The target is a lattice parameter b of 3.9941 Å for Pb2SeS (C2/m), within 0.0200 Å. The setting to vary is the share of Pb replaced by Al. Each run uses MACE-MPA-0 in MACE. Runs are possible only at 0, 6.25, 12.5 and 25 %.

The calculation at 6.25 % comes first. It gives 4.2960 Å. This is above the target. With only one run, the direction is unclear. So we also run at 0 %. The result is 4.3345 Å.

The last step went the wrong way. The next run is at 25 %, on the other side. It gives 3.9811 Å. This meets the target 3.9941 Å. No further runs are needed.